# Searching crystals that contain barium for a target maximum zone-centre phonon frequency without LO shift

Among 13 crystals that contain barium, I looked for one with a maximum zone-centre phonon frequency without LO shift of 301.59 cm⁻¹, within 20.00 cm⁻¹. I calculated the maximum zone-centre phonon frequency without LO shift with SevenNet-l3i5 in SevenNet, one candidate at a time. I already had the mean atomic mass of each candidate. The list follows.

| candidate | structure | mean atomic mass (u) |
|---|---|---|
| Ba2Zr2Se5S | Amm2 | 88.4 |
| BaHF | half-Heusler | 52.4 |
| Ba2TaAlO6 | P4/mmm | 57.9 |
| BaSrCuP2 | Cmc2_1 | 70.1 |
| BaZr2PbO6 | P4/mmm | 62.3 |
| Ba2NbBiO6 | Pmm2 | 67.3 |
| Ba3CaSi8 | Cmmm | 56.4 |
| BaSrTi2O6 | Amm2 | 41.7 |
| BaCd2BiSb | P3m1 | 138.6 |
| BaHf2SnO6 | P4/mmm | 70.9 |
| BaSc2NbO6 | R32 | 41.6 |
| BaSrCuO3 | Imm2 | 56.1 |
| Ba2CoNiTe4 | P4mm | 112.8 |

Earlier results show that, among crystals that contain barium, a higher mean atomic mass mostly goes with a lower maximum zone-centre phonon frequency without LO shift. This guided which candidate I tried next.

First I calculated Ba2NbBiO6 and got 727.95 cm⁻¹. That is too high, so I moved to a crystal with a higher mean atomic mass: BaCd2BiSb, at 138.6 u. It gave 107.28 cm⁻¹. A straight line through the last two results puts the target at a mean atomic mass of about 116.3 u. Of the candidates left, Ba2CoNiTe4 comes nearest with 112.8 u, and it gave 154.75 cm⁻¹. To bring the value up, I turned to a crystal with a lower mean atomic mass. That was Ba2Zr2Se5S, at 88.4 u, which gave 331.93 cm⁻¹. The search ended with no crystal found. From the rule I followed and the values collected so far, I expected the mean atomic mass of the wanted crystal to fall between 88.4 u and 112.8 u. No candidate left untried has a mean atomic mass in that interval. Of the crystals I did compute, Ba2Zr2Se5S came closest, with 331.93 cm⁻¹.